### Cu (fcc): volume per atom against strain along [111] under uniaxial stress

Task: find the strain along [111] under uniaxial stress at which the volume per atom of Cu (fcc) reaches 11.27 Å³, within 0.01 Å³. Calculations with PBEsol in Quantum ESPRESSO 7.5. Runs are available only at 0, +1, +2 and +3 %.

Initial setting 0 %, result 11.25 Å³. +2 % was chosen next because stretching a crystal usually gives it more volume and the value so far is too low. It gives 11.36 Å³. Bracketed by 0 % and +2 %. Run at +1 %, in between: 11.31 Å³. Between 0 % and +1 %, which are neighbours among the available settings, the result passes 11.27 Å³, but neither run is within tolerance. Best available: 0 %, 11.25 Å³. Estimated crossing by linear interpolation: about +0.3 %.